Which of 15 crystals of space group R3m that contain silver has an elastic constant C12 of 79.0 GPa, within 0.9 GPa? We calculate the elastic constant C12 candidate by candidate with EAM in LAMMPS 22 Jul 2025.

Earlier calculations give the volume per atom for every candidate, as the following table shows.

```
candidate  volume per atom (Å³)
Cu4Ag3Pt                  14.30
AlCu2Ag2                  15.15
Al2CoAg                   15.33
NiCu2Ag                   13.35
Al2CuAg                   15.67
Co2Cu2Ag                  12.86
AlCu2Ag                   14.61
Al3NiAg                   15.73
AlCu3Ag                   14.20
TiAl2Ag                   17.14
Al3Cu3Ag                  14.88
CoCu2Ag                   13.29
Al3CuAg                   15.85
Al2Cu2Ag                  15.00
Cu2AgPt                   13.85
```

Among crystals of space group R3m that contain silver, a larger volume per atom has mostly gone together with a lower elastic constant C12 in earlier results, and the search makes use of this. The search opens with Co2Cu2Ag. Its elastic constant C12 is 103.0 GPa. Since the result is too high, we go to a larger volume per atom: Al2Cu2Ag, at 15.00 Å³, gives 90.6 GPa. A linear estimate from the last two results places the target near a volume per atom of 17.00 Å³. We take TiAl2Ag, the closest remaining candidate at 17.14 Å³, and obtain 71.1 GPa. The last two results define a line that meets the target at a volume per atom of roughly 16.27 Å³. We choose Al3CuAg, with 15.85 Å³, and get 82.4 GPa. The search ends here without a match. The results so far and the search rule place the wanted volume per atom between 15.85 Å³ and 17.14 Å³, but none of the untried candidates falls in that range. The closest value comes from Al3CuAg, at 82.4 GPa.